## Search for the share of As replaced by P that gives AlInAs2 (P-4m2) a target band gap

The question is at which share of As replaced by P the band gap of AlInAs2 (P-4m2) reaches 1.48 eV, within 0.05 eV. Calculations with LDA in GPAW answer it. Structures were not relaxed in this step. They had been relaxed beforehand with PBEsol. No runs can be made at settings other than 0, 25, 50, 75 and 100 %.

A first run at 50 % gives 0.92 eV. This is below the target. A second point is needed to see the trend. It is taken at 25 % and gives 0.73 eV. The last step went the wrong way. The next run is at 75 %, on the other side. It gives 1.25 eV. The last two results define a straight line. It meets the target near 97 %. The next run is at 100 %, the nearest available setting, and gives 1.49 eV. The target of 1.48 eV is met within the tolerance. The search stops here.

The table below lists all runs described above, in the order in which they were made.

```
share replaced (%)  band gap (eV)
50                           0.92
25                           0.73
75                           1.25
100                          1.49
```